Goal: find a crystal among 15 crystals that contain indium with a transverse speed of sound of 2.88 km/s ± 0.05 km/s. Each candidate gets its own HSE06 run in the unnamed code. We already have the mean nearest-neighbour distance for all candidates from earlier calculations:

```json
[
  {"candidate": "La3InO", "structure": "Pm-3m", "mean nearest-neighbour distance (Å)": 2.749},
  {"candidate": "In2Pd", "structure": "antifluorite", "mean nearest-neighbour distance (Å)": 2.772},
  {"candidate": "InNi2Au", "structure": "P4/mmm", "mean nearest-neighbour distance (Å)": 2.688},
  {"candidate": "InAuSn", "structure": "half-Heusler", "mean nearest-neighbour distance (Å)": 2.878},
  {"candidate": "InNiSn", "structure": "I4/mmm", "mean nearest-neighbour distance (Å)": 2.695},
  {"candidate": "Ta3In", "structure": "P4/mmm", "mean nearest-neighbour distance (Å)": 2.867},
  {"candidate": "KInSe2", "structure": "R-3m", "mean nearest-neighbour distance (Å)": 2.916},
  {"candidate": "In2Ni", "structure": "P4/mmm", "mean nearest-neighbour distance (Å)": 2.670},
  {"candidate": "In2Rh", "structure": "P4/mmm", "mean nearest-neighbour distance (Å)": 2.739},
  {"candidate": "InSb2BrO4", "structure": "P4/mmm", "mean nearest-neighbour distance (Å)": 2.317},
  {"candidate": "Ti2In", "structure": "P6_3/mmc", "mean nearest-neighbour distance (Å)": 2.763},
  {"candidate": "InCuSn", "structure": "half-Heusler", "mean nearest-neighbour distance (Å)": 2.768},
  {"candidate": "InMo3", "structure": "P4/mmm", "mean nearest-neighbour distance (Å)": 2.720},
  {"candidate": "InIrO4", "structure": "I4_1md", "mean nearest-neighbour distance (Å)": 1.938},
  {"candidate": "ScIn2Cu3O6", "structure": "C2/m", "mean nearest-neighbour distance (Å)": 1.918}
]
```

Guide for the choice: in earlier results for crystals that contain indium, those with a larger mean nearest-neighbour distance mostly have a lower transverse speed of sound. Starting with La3InO, the calculated transverse speed of sound is 2.48 km/s. Too low. Going to a smaller mean nearest-neighbour distance, I picked InSb2BrO4 (2.317 Å), which gives 2.48 km/s. That's too low, so next is a crystal with a smaller mean nearest-neighbour distance: InIrO4, at 1.938 Å. It gives 2.86 km/s. This crystal fits the target of 2.88 km/s. The search ends here.